For ZnCd2Te2Se (P3m1), we vary the biaxial strain in the (10-10) plane until the mean nearest-neighbour distance matches 2.628 Å within 0.002 Å. All runs use Stillinger-Weber in LAMMPS. The available settings are limited to -1.6, -0.8, 0, +0.8 and +1.6 %.

At 0 %, the first calculation yields 2.639 Å.

We know that stretching a crystal usually moves its atoms apart. As the present value is too high, the search continues with -0.8 % and obtains 2.629 Å. This satisfies the tolerance, and the search concludes.